**Finding the biaxial strain in the (0001) plane that gives Te (P3_221) the wanted volume per atom**

Using VASP with PBE+D3(BJ), I looked for the biaxial strain in the (0001) plane at which the volume per atom of Te (P3_221) came to 31.42 Å³, allowing a deviation of 0.04 Å³. The calculations could only be run at -2.25, -1.5, -0.75 and 0 %.

The first run, at 0 %, gave 32.03 Å³.

Since stretching a crystal usually gives it more volume and the current value was too high, the next run went to -1.5 %. That run gave 31.44 Å³.

That was within the tolerance of the target, so the search stopped there.